The aim was to identify, among 11 crystals of space group P-3m1, a crystal whose maximum zone-centre phonon frequency without LO shift equals 267.9 cm⁻¹ to within 20.0 cm⁻¹. Calculations at the PET-OMat-S level were run with UPET for one candidate at a time. The bulk modulus of each candidate is known from earlier calculations and is listed below.

| candidate | bulk modulus (GPa) |
|---|---|
| Zr4Nb2C3N3 | 246.24 |
| ZrTi5N6 | 265.35 |
| HfCrN2 | 223.04 |
| NaLi2LaBi2 | 32.67 |
| Nb4Cr2C3 | 203.47 |
| InPdSn2 | 53.46 |
| Ti3Al2W3C4 | 199.85 |
| Ni3PdSi2 | 187.67 |
| Ti2NbN3 | 269.81 |
| Co3Cu | 164.41 |
| AgAuSn2 | 63.37 |

Since, for crystals of space group P-3m1, a higher bulk modulus has mostly been accompanied by a higher maximum zone-centre phonon frequency without LO shift in earlier results, candidates are chosen with this in view.

1. InPdSn2 was calculated first, yielding a maximum zone-centre phonon frequency without LO shift of 176.0 cm⁻¹.
2. The value falls short of the target. Accordingly, AgAuSn2, whose bulk modulus is higher at 63.37 GPa, was calculated next and yielded 170.5 cm⁻¹.
3. Against expectation, the value for AgAuSn2 lies further from the target. Evidently the bulk modulus does not determine the outcome alone. The search was continued. A result below the target was obtained, so Co3Cu was selected, having a higher bulk modulus of 164.41 GPa. The calculation gave 273.6 cm⁻¹.

This crystal meets the tolerance and is recorded as the result of the search, which required three runs.